Which of 13 crystals of four elements has an effective electron mass of 0.795 mₑ, within 0.030 mₑ? To answer this, we calculated the effective electron mass of the candidates one at a time, with r2SCAN in VASP. Earlier calculations have already given the band gap for every candidate, and these values are collected in the following table.

| candidate | band gap (eV) |
|---|---|
| NaLi3C2O6 (C2/m) | 5.1 |
| Ca2ZnMoO6 (I4/m) | 2.5 |
| Ca2ZrSnS6 (P2_1/c) | 1.0 |
| Li2GaInO4 (C2/m) | 3.6 |
| Al4SbAsP2 (Pmm2) | 0.8 |
| LaYIn2O6 (P3m1) | 2.0 |
| Mg3ZnSeS3 (Pm) | 3.2 |
| Sc3AlIn2N6 (C2/m) | 1.7 |
| CaZr2PbO6 (Pmm2) | 3.8 |
| AgCNO (R3m) | 2.1 |
| RbPb2AsBr2 (P-6m2) | 0.4 |
| MgCdB4H16 (Cmm2) | 5.0 |
| Ge2SnS4O2 (P1) | 1.9 |

Since earlier work on crystals of four elements found that a larger band gap usually accompanies a larger effective electron mass, the candidates were chosen with this in mind.

For Ge2SnS4O2, the first candidate, the effective electron mass turned out to be 0.416 mₑ. The result was too low. We therefore chose a candidate with a larger band gap, Mg3ZnSeS3 with 3.2 eV, and obtained 0.234 mₑ. With Mg3ZnSeS3, the result moved away from the target instead of toward it, a reminder that the band gap does not decide everything. The search continued. With the value below the target, we moved to MgCdB4H16, whose band gap of 5.0 eV is larger, and found 0.574 mₑ. This is too low, so we turned next to a crystal with a larger band gap, namely NaLi3C2O6, whose band gap is 5.1 eV. It gave 0.789 mₑ. This is the crystal that was sought, so the search ended here after four runs.